For YSc2In2N5 (C2/m), the share of In replaced by Al giving a lattice parameter c of 5.4738 Å (within 0.0100 Å) is determined by a series of PBEsol runs in VASP. No settings other than 0, 25, 50, 75 and 100 % were considered in the runs.

The search is started at 0 %, which gives 5.6457 Å. A value that is too high was obtained in the first run, which used the extreme setting. Only one side is therefore left, and 50 % is run next, giving 5.5032 Å. Since the last step fell short, the setting is moved further in the same direction, to 75 %. This yields 5.4679 Å. With this, the tolerance is satisfied. In total, three runs were made.

The table below gives every run in the order performed.

| share replaced (%) | c (Å) |
|---|---|
| 0 | 5.6457 |
| 50 | 5.5032 |
| 75 | 5.4679 |